At what biaxial strain in the (001) plane is the electron mean free path at 300 K of Ca (fcc) equal to 19.6 nm, within 0.3 nm? r2SCAN calculations in the unnamed plane-wave code give the answer. Calculations can be done at -4.5, -3, -1.5 and 0 % and at no other setting.

The search starts at 0 %, with a result of 24.5 nm. Starting at the extreme setting left a value that is too high. Every remaining setting lies on one side. The next run uses −3 % and gives 21.3 nm.

The last two results, joined by a straight line, hit the target at about −4.6 %. A run at −4.5 %, the nearest setting, gives 19.4 nm. This meets the target of 19.6 nm within the tolerance, and the search ends after three runs.